Tuning the band gap of BaTiO3 (R3m) by biaxial strain in the (11-20) plane

This section reports on a search for the biaxial strain in the (11-20) plane at which BaTiO3 (R3m) attains a band gap of 2.77 eV, with a tolerance of 0.02 eV. All runs use r2SCAN in the unnamed plane-wave code. Calculations can be carried out only at the following settings: -1.6, -0.8, 0, +0.8 and +1.6 %.

The initial run was made at +1.6 % and produced 2.99 eV.

The first run used the setting at one end of the range, and its value came out too high. That leaves only the settings on one side, so +0.8 % is tried next. It gives 2.94 eV.

A linear estimate from the last two results places the target at about −1.92 %. The run was made at −1.6 %, the closest setting available, and yielded 2.63 eV.

On a straight-line estimate through the last two results, the target lies at about −0.52 %. The next run was therefore made at −0.8 %, the nearest possible setting, and gave 2.76 eV.

The search is therefore complete, having required four runs in total.